# Ba2TlPCl2 (P-6m2): mean nearest-neighbour distance against biaxial strain in the (0001) plane

We look for the biaxial strain in the (0001) plane that brings the mean nearest-neighbour distance of Ba2TlPCl2 (P-6m2) to 3.301 Å. A deviation of 0.004 Å is allowed. The method is MACE-MPA-0, in MACE. We can run the calculation at 0, +1.5, +3 and +4.5 % only.

Start at 0 %. The result is 3.278 Å.

The current value is too low. Physics tells us that stretching a crystal usually moves its atoms apart. This points to +3 %, which gives 3.324 Å.

Draw a straight line through the last two results. It meets the target near +1.5 %. So the next run is at +1.5 %, which gives 3.300 Å.

This is within the tolerance of the target value. We stop here after three runs.